## Finding the biaxial strain in the (0001) plane at which Sc2GaInSe6 (R3) reaches a target minimum direct gap

Using PBEsol in GPAW 26.7.0, we searched for the biaxial strain in the (0001) plane at which the minimum direct gap of Sc2GaInSe6 (R3) equalled 0.87 eV within 0.01 eV. Calculations were limited to the settings 0, +1, +2 and +3 %.

Starting at 0 %, we found 1.06 eV. With the first run at the end of the available range and its result too high, every remaining candidate lay on one side. We took +1 % next and obtained 1.05 eV. Moving the right way but not far enough, we took a further step to +2 %. It gave 0.97 eV. From the last two runs, a linear estimate put the target at about +3.2 %. The nearest setting we could use was +3 %. It gave 0.88 eV. The result was close enough to 0.87 eV, within the tolerance, and the search stopped here.

Each of the runs above appears in the table below, listed in the order of calculation.

\begin{tabular}{lr}
\hline
strain (\%) & minimum direct gap (eV) \\
\hline
0 & 1.06 \\
1 & 1.05 \\
2 & 0.97 \\
3 & 0.88 \\
\hline
\end{tabular}